The task is to find the thickness of a film with (001) faces at which TaSi2 (I4/mmm) has a density of states near the Fermi level of 0.33 states/eV per atom, within 0.01 states/eV per atom. The calculations are carried out with PBEsol in VASP. The runs are restricted to 4.1, 8.2, 12.2 and 16.3 Å, and no other settings can be used.

At 16.3 Å, the first calculation gives 0.30 states/eV per atom. At the extreme setting the value is too low. With no setting further out to try, the search has to continue on the opposite side, and 8.2 Å is the next candidate. Its result is 0.39 states/eV per atom. The target lies between the results at 8.2 Å and 16.3 Å, so the next run is at 12.2 Å, between the two. It gives 0.33 states/eV per atom. As this falls within the tolerance, we stop the search, having made three runs in total.